It was to be determined at which biaxial strain in the (0001) plane the density of GaAlSb2 (R3m) comes to 4.728 g/cm³ within 0.005 g/cm³. Calculations were performed with UPET at the PET-MAD-S 1.6 level. Calculations can be performed only at the following settings: 0, +0.5, +1 and +1.5 %.

A first calculation was made at 0 %, yielding 4.830 g/cm³. So far the result is too high. It is known that stretching a crystal usually lowers its density. Accordingly, +1 % is chosen as the next setting, and 4.760 g/cm³ is obtained.

According to a straight line through the last two runs, the target lies at about +1.46 %. The closest setting available, +1.5 %, gave 4.725 g/cm³. The target of 4.728 g/cm³ is thus met within the tolerance, and the search is ended after three runs.